# Choosing the strain along [111] under uniaxial stress for BN (zinc blende) to reach a set minimum optical phonon frequency

Which strain along [111] under uniaxial stress gives BN (zinc blende) a minimum optical phonon frequency of 1030 cm⁻¹, within 5 cm⁻¹? To find out, we ran LDA calculations in CP2K at several settings. The calculations are restricted to the following settings: -3, -1.5, +1.5 and +3 %.

A first calculation at +3 % gives a value of 983 cm⁻¹. The starting setting was at one end of the range, and the value it produced is too low. This leaves only settings on one side to try. We therefore continue with +1.5 %, which yields 1031 cm⁻¹. This is within the tolerance, and the search ends with two runs in total. Between the runs, the interpolated setting for exactly 1030 cm⁻¹ is about +1.53 %.